Which of 15 films that contain magnesium has a work function of 4.96 eV, within 0.06 eV? We calculate the work function one candidate at a time with PBE in GPAW. The table lists the mean nearest-neighbour distance for each candidate, taken from earlier calculations.

| candidate | crystal structure | film | mean nearest-neighbour distance (Å) |
|---|---|---|---|
| Mg4In2Sn3(111) | – | 12 Å, In at the surface | 2.97 |
| MgZn(001) | C2/m | 13.8 Å | 2.77 |
| Li4Mg2GaAu(11-20) | R3m | 6.9 Å | 2.75 |
| Mg2MnAu(0001) | – | 8 Å, Mn at the surface | 2.71 |
| MgMnGe(100) | P4/nmm | 3.9 Å | 2.54 |
| MgCu2SnSe4(100) | C2/m | 6.3 Å | 2.45 |
| MgAl2Cu(001) | Cmcm | 10.7 Å | 2.55 |
| YMg(110) | CsCl type | 10.8 Å | 3.25 |
| MgZn2CdO4(010) | Amm2 | 8.0 Å | 1.86 |
| Mg3Au(0001) | – | 8 Å, Mg at the surface | 2.78 |
| Mg6CdPd(0001) | – | 10 Å, Pd at the surface | 2.92 |
| MgIn(110) | P4/mmm | 6.9 Å | 3.16 |
| Mg2Zn(001) | – | 10 Å, Mg at the surface | 2.93 |
| Li5Mg6Al9(100) | – | 10 Å, Mg at the surface | 2.80 |
| Mg3Zn5Cd2(100) | – | 8 Å, Cd at the surface | 2.76 |

Earlier results for films that contain magnesium show that those with a larger mean nearest-neighbour distance mostly have a smaller work function. This guides the choice of candidates.

First, Mg6CdPd(0001): the result is 3.88 eV. To raise the value, the next candidate has a smaller mean nearest-neighbour distance. This is MgMnGe(100) at 2.54 Å, giving 4.01 eV. This is too low, so the next candidate has a smaller mean nearest-neighbour distance: MgZn2CdO4(010), with 1.86 Å. It gives 5.00 eV. This is within the tolerance, so this crystal is the one sought.